Which of 10 crystals of three elements has a band gap of 0.884 eV, give or take 0.100 eV? To answer this, we calculate the band gap of one candidate after another, using WC in SIESTA 5.4.2. Before these calculations, all structures were relaxed with a different method, PBEsol.

To guide the choice, the table below lists the mean atomic mass of each candidate, which is already known.

| candidate | mean atomic mass (u) |
|---|---|
| MgSiO3 (C2/m) | 20 |
| Ta2Co9W (R3m) | 90 |
| HfTiO4 (P2/c) | 48 |
| TaAlO4 (C2/c) | 45 |
| CrNi2B3 (Amm2) | 34 |
| K2TaCl6 (Fm-3m) | 52 |
| ScAl3N4 (P3m1) | 23 |
| TaNb2Co3 (Cm) | 91 |
| CrCuS2 (R3m) | 45 |
| MgNi3O4 (Pm-3m) | 33 |

Earlier results for crystals of three elements show that those with a higher mean atomic mass mostly have a smaller band gap, and we use this to guide the choice of candidates.

We start with CrNi2B3, whose band gap comes out as 0.000 eV. The result lies below the target. Following the rule of thumb, we pick a crystal whose mean atomic mass is lower, namely MgSiO3 (20 u), and obtain 4.417 eV. A straight line through the last two results puts the target at a mean atomic mass of about 31 u. Nearest remaining: MgNi3O4 (33 u), which gives 0.853 eV. With this result the search is over, because this crystal is the one being sought.